The goal is the strain along [010] under uniaxial stress at which MgSiN2 (Pna2_1) has a maximum zone-centre phonon frequency without LO shift of 936.29 cm⁻¹, to within 0.40 cm⁻¹. Each run uses PET-OMat-S in UPET. The available settings are -1.2, 0, +1.2 and +2.4 %. No others can be computed.

The first setting tried is 0 %. It yields 932.79 cm⁻¹. This is too low. With a single run the direction is unknown, so we test +1.2 % and get 930.28 cm⁻¹. A straight line through the last two results points to -1.7 %. The nearest setting we can use is -1.2 %. It gives 936.16 cm⁻¹. This is within the tolerance. The search ends.